The aim is to find the biaxial strain in the (100) plane at which the mean nearest-neighbour distance of Fe2Co3Ni (Cm) reaches 2.4296 Å, to within 0.0006 Å. Calculations with EAM in LAMMPS are used for this. Only the following settings can be calculated: 0, +0.75, +1.5 and +2.25 %.

A first run at 0 % yields 2.4412 Å.
An extreme setting was tried first and gave too high a value. The remaining options all lie on one side, so +0.75 % comes next: 2.4392 Å.
The last step went the right way but not far enough, so the next run is at +1.5 %. It gives 2.4345 Å.
From the last two runs, a linear estimate places the target at roughly +2.28 %. The run at +2.25 %, the nearest setting, yields 2.4296 Å.
The result is close enough to the target, and no further runs are needed.

All runs described above are listed below in the order in which they were carried out.

| strain (%) | mean nearest-neighbour distance (Å) |
|---|---|
| 0 | 2.4412 |
| 0.75 | 2.4392 |
| 1.5 | 2.4345 |
| 2.25 | 2.4296 |